The share of Zn replaced by Cd at which the shear modulus of ZnSe (zinc blende) reaches 18 GPa, within 1 GPa, is sought here by calculations with PET-OMAD-S in UPET. The settings considered here are restricted to 0, 25, 50, 75 and 100 %.

Starting at 50 %, the calculation gives 21 GPa. The result exceeds the target. A second run, at 25 %, is needed to establish the direction, and it gives 25 GPa. From a straight line through the two most recent results, the target is expected at about 69 %. The run is made at 75 %, the nearest available setting, and gives 18 GPa. With this value, the target of 18 GPa is met within the tolerance, so the search was ended after three runs.